Screening crystals of space group Pn-3m for a target formation energy

Among 12 crystals of space group Pn-3m, we look for one with a formation energy within 0.0800 eV/atom of -0.9459 eV/atom. Calculations with PBEsol in VASP are run for one candidate at a time. The following table gives the known mean atomic mass for each candidate.

```
candidate,mean atomic mass (u)
Ba2ClF3,61.18
Hg3Bi2,203.95
Hg3As2,150.32
Cd3As2,97.41
K3LiO2,26.04
Cu3Sb2,86.83
Hg3Sb2,169.06
Sn3Bi2,154.82
NaLi3O2,12.63
LiCu3O2,38.26
Hg3P2,132.74
Co2SiGe3,60.64
```

Earlier results for crystals of space group Pn-3m show that those with a higher mean atomic mass mostly have a higher formation energy. This guides the choice.

For the first candidate, Hg3As2, the calculation gives 0.3088 eV/atom.

The result is above the target. We therefore turn to a crystal with a lower mean atomic mass, namely Cu3Sb2 (86.83 u), and obtain 0.2851 eV/atom.

The value exceeds the target, which points to a crystal with a lower mean atomic mass. NaLi3O2 has 12.63 u, and its calculation gives -1.5967 eV/atom.

The linear estimate from the last two results is a mean atomic mass of about 38.29 u. Of the crystals left, LiCu3O2, at 38.26 u, is nearest, and it gives -0.3751 eV/atom.

A straight line through the last two results puts the target at a mean atomic mass of about 26.28 u. Among the remaining candidates, K3LiO2 comes nearest, with 26.04 u, and gives -1.0518 eV/atom.

We can now state the result of the search. Based on what has been computed and on the rule that directed the choices, the mean atomic mass we are looking for lies between 26.04 u and 38.26 u. No untried candidate falls within these limits. The closest result remains that of K3LiO2, at -1.0518 eV/atom.